Screening crystals that contain titanium by formation energy

The search covers 12 crystals that contain titanium and seeks a formation energy of -3.02 eV/atom, within 0.10 eV/atom. Each step is one SevenNet-0 calculation in SevenNet 0.13.0.

From earlier calculations, the candidates have the following mean nearest-neighbour distances:

| candidate | structure | mean nearest-neighbour distance (Å) |
|---|---|---|
| HfTi2NbO8 | Pmmm | 2.0079 |
| HfTiO4 | I4_1/a | 1.9075 |
| Zr2HfTiS8 | P-4m2 | 2.5663 |
| ZrHfTiN3 | Imm2 | 2.2144 |
| TiTaSn2O6 | Fm-3m | 2.1715 |
| LaYTi2S6 | Fm-3m | 2.4910 |
| KScTi2O6 | Pmm2 | 1.9644 |
| Hf3TiO8 | I-42m | 1.9855 |
| Ti2N | rutile | 2.0766 |
| TiNi2Sb | P6_3/mmc | 2.5145 |
| Ti2NbC3 | P-3m1 | 2.1894 |
| Ti2Ni2SiGe | Pmn2_1 | 2.4198 |

In earlier results for crystals that contain titanium, mean nearest-neighbour distances and formation energies mostly rise together. A larger mean nearest-neighbour distance thus suggests a higher formation energy.

First candidate: LaYTi2S6, with -1.45 eV/atom.

Since the value is too high, the next candidate has a smaller mean nearest-neighbour distance: TiTaSn2O6, with 2.1715 Å. Result: -2.16 eV/atom.

The result is above the target. A smaller mean nearest-neighbour distance is needed, so Hf3TiO8 (1.9855 Å) comes next and gives -3.43 eV/atom.

The last two results give a linear estimate of about 2.0455 Å for the mean nearest-neighbour distance. Among the rest, Ti2N (2.0766 Å) is nearest. It gives -1.40 eV/atom.

A straight line through the last two results puts the target at a mean nearest-neighbour distance of about 2.0039 Å. Of those left, HfTi2NbO8 (2.0079 Å) is nearest and gives -3.02 eV/atom.

This is the crystal sought, and the search stops here after five runs.